## A search over the biaxial strain in the (0001) plane for the density of states near the Fermi level of LiTi3Se6 (P-3m1)

Using SCAN as run in VASP, calculations are performed for LiTi3Se6 (P-3m1) at several values of the biaxial strain in the (0001) plane until its density of states near the Fermi level lies within 0.01 states/eV per atom of 0.37 states/eV per atom. The geometries were taken from an earlier relaxation with PBE+D3(BJ). The calculations are possible at the settings -1.2, 0, +1.2 and +2.4 % and at no others.

Starting at 0 %, the calculation returns 0.39 states/eV per atom.

With the value above the target and only one run available, it is not clear in which direction to proceed, so the setting is tried at -1.2 % as well. This gives 0.37 states/eV per atom.

This result lies close enough to the target, so no further runs are needed.